Candidates: 12 films with (001) faces. Target: an electron affinity of 4.4 eV, within 0.2 eV. Method PBE, code GPAW, one candidate per run. The band gap of each candidate is known from previous calculations:

```
candidate,crystal structure,film,band gap (eV)
HfCdO3(001),C2/m,14.1 Å,2.55
BaAg2SnSe4(001),I222,12.9 Å,0.61
Ba2PbO4(001),I4/mmm,20.1 Å,1.23
Mg2ZnO3(001),Immm,9.1 Å,1.35
GeO2(001),C2/m,19.2 Å,1.45
ZnSnO3(001),C2/m,18.0 Å,1.25
RbBH4(001),F-43m,7.0 Å,5.59
SrTe(001),–,"13 Å, Sr at the surface",1.92
Cs2KI3(001),–,"11 Å, Cs at the surface",3.83
CdAs(001),Pbca,8.2 Å,0.67
SrI2(001),Pnma,12.8 Å,3.30
TiO2(001),Pbcn,7.4 Å,2.15
```

Trend from earlier results, limited to films with (001) faces: larger band gap, mostly smaller electron affinity. Candidates are picked accordingly.

For CdAs(001), the first candidate, the electron affinity comes out as 3.9 eV.

The result falls short of the target. Next is a crystal with a smaller band gap, BaAg2SnSe4(001) (0.61 eV), which gives 4.2 eV.

The target value 4.4 eV is met by this crystal, and the search stops.